Adjusting the share of S replaced by Se to obtain the required mean nearest-neighbour distance in SbSI (P2_1/m)

For SbSI (P2_1/m), the share of S replaced by Se is sought at which the mean nearest-neighbour distance equals 2.792 Å within 0.005 Å. The search uses PBEsol as implemented in VASP. Calculations can be run only at the following settings: 0, 25, 50, 75 and 100 %.

Run one is made at 0 % and gives 2.709 Å. The first run was made at one end of the range of settings, and its value came out too low. Only settings on one side of it therefore remain, so 25 % was run next, giving 2.736 Å. Fitting a straight line to the last two results puts the target at roughly 77 %. The closest setting that can be used is 75 %, and it gives 2.790 Å. The target is reached to within tolerance, and the search ends.